# Identifying a crystal of specified density of states near the Fermi level among films that contain titanium

Calculations with PBE, performed in Quantum ESPRESSO 7.5 for one candidate at a time, are used to find which of 11 films that contain titanium has a density of states near the Fermi level of 0.89 states/eV per atom to within 0.03 states/eV per atom. Earlier calculations provide the mean nearest-neighbour distance for every candidate, as given in the following table.

```
candidate      crystal structure                     film  mean nearest-neighbour distance (Å)
TiMo(010)                   Cmmm                    7.0 Å                               2.6766
Zr2TiC3(001)                Immm                   14.6 Å                               2.2261
TiPdGe(10-10)              P-62m                    9.6 Å                               2.5681
TiNiWMo(110)               F-43m                    8.7 Å                               2.5867
Ti2Al3Ir(010)                  –  12 Å, Ir at the surface                               2.6859
TiRu(110)              CsCl type                   10.9 Å                               2.6121
Sc2TiN3(001)                   –  14 Å, Ti at the surface                               2.1178
Ti2FeS4(001)                C2/m                   15.8 Å                               2.3758
TiCu2Mo(010)              Pmn2_1                    9.6 Å                               2.5402
TiNbB2(100)               Pmn2_1                    9.3 Å                               2.0501
TiSi2(100)                  Fddd                    6.0 Å                               2.4917
```

Among films that contain titanium, a larger mean nearest-neighbour distance has in earlier results mostly gone with a higher density of states near the Fermi level, and the selection is guided accordingly.

1. TiNiWMo(110) is calculated first. Its density of states near the Fermi level is 1.16 states/eV per atom.
2. Since the result is too high, the search moves to a smaller mean nearest-neighbour distance. The candidate Ti2FeS4(001), whose mean nearest-neighbour distance is 2.3758 Å, gives 0.68 states/eV per atom.
3. The last two results, joined by a straight line, point to a mean nearest-neighbour distance of about 2.4681 Å. Calculation for the nearest remaining candidate, TiSi2(100) with 2.4917 Å, returns 0.70 states/eV per atom.
4. The value is below the target. A larger mean nearest-neighbour distance is therefore sought, and TiPdGe(10-10) (2.5681 Å) is calculated next, giving 0.91 states/eV per atom.

The search among the crystals is therefore complete, with this crystal meeting the target of 0.89 states/eV per atom.